The task is to find, among 12 crystals that contain chromium, a crystal whose maximum atomic spin moment is 1.1 μB. A deviation of 0.1 μB is allowed. The calculations use r2SCAN in VASP 6.6.1, one crystal after another.

Earlier calculations give the mean nearest-neighbour distance of each candidate. They are listed below.

| candidate | mean nearest-neighbour distance (Å) |
|---|---|
| TiCrCuS4 (Imma) | 2.30 |
| LaCrO3 (cubic perovskite) | 2.10 |
| CrCdTe2 (R3m) | 2.75 |
| Cr2CdS4 (spinel) | 2.43 |
| NbCrN2 (P4/mmm) | 2.15 |
| NaCrO2 (C2/m) | 2.10 |
| Cr2FeO4 (spinel) | 1.98 |
| NbCrO4 (Cmcm) | 1.87 |
| CrHO2 (Pmn2_1) | 1.38 |
| K3NaCrCl6 (R-3m) | 2.70 |
| CrWO6 (P4/mmm) | 1.84 |
| CrPdO2 (C2/m) | 1.98 |

To choose, we look at earlier results for crystals that contain chromium. There, a larger maximum atomic spin moment mostly goes with a larger mean nearest-neighbour distance. For NbCrN2, the first candidate, we get 3.1 μB. The value is above the target. The next candidate should have a smaller mean nearest-neighbour distance. We take CrWO6, whose mean nearest-neighbour distance is 1.84 Å. The result is 1.1 μB. This matches the target of 1.1 μB, so this crystal is the answer.